Crystals that contain aluminium: selection of a candidate by effective hole mass

Which of 11 crystals that contain aluminium has an effective hole mass of 0.860 mₑ, to within 0.100 mₑ? To answer this, candidates are calculated one after another with r2SCAN+rVV10 in VASP 6.6.1. The calculations were performed on structures that had been relaxed with PBE beforehand. Values of the band gap from earlier calculations are listed below for all candidates.

| candidate | band gap (eV) |
|---|---|
| AlGa3P4 (R3m) | 1.76 |
| LuAlGa2S6 (R3) | 1.42 |
| Sc2AlGaN4 (P-1) | 1.45 |
| Al6Sb3AsP2 (Cm) | 0.76 |
| YAlGa2N4 (Pm) | 1.96 |
| Al3GaB2As4P2 (Cm) | 0.54 |
| Na2AlGaSi4O12 (C2) | 5.32 |
| AlGa3InN5 (R3m) | 1.11 |
| AlGa4N5 (R3m) | 2.25 |
| YScAl2O6 (P4/mmm) | 2.18 |
| AlGa3InAs5 (R3m) | 0.41 |

Earlier results for crystals that contain aluminium show that those with a larger band gap mostly have a larger effective hole mass. This guides the choice of candidates. YAlGa2N4 is calculated first. Its effective hole mass is 2.774 mₑ. This is too high, so a crystal with a smaller band gap is taken next. The choice is AlGa3InAs5, with a band gap of 0.41 eV, and it gives 0.111 mₑ. A linear estimate from the last two results places the target near a band gap of 0.85 eV. The nearest remaining candidate is Al6Sb3AsP2, with 0.76 eV, which yields 0.234 mₑ. The value is below the target. A larger band gap is therefore sought, and LuAlGa2S6 (1.42 eV) is calculated next, giving 1.180 mₑ. A linear estimate from the two latest results gives a band gap of approximately 1.20 eV. Of the candidates not yet calculated, AlGa3InN5 lies nearest at 1.11 eV, and it yields 0.578 mₑ. The screening stops here without a result. Taken together, the computed values and the selection rule indicate a band gap between 1.11 eV and 1.42 eV for the wanted crystal, and none of the candidates still untried lies in that range. The value closest to the target of 0.860 mₑ was 0.578 mₑ, obtained for AlGa3InN5.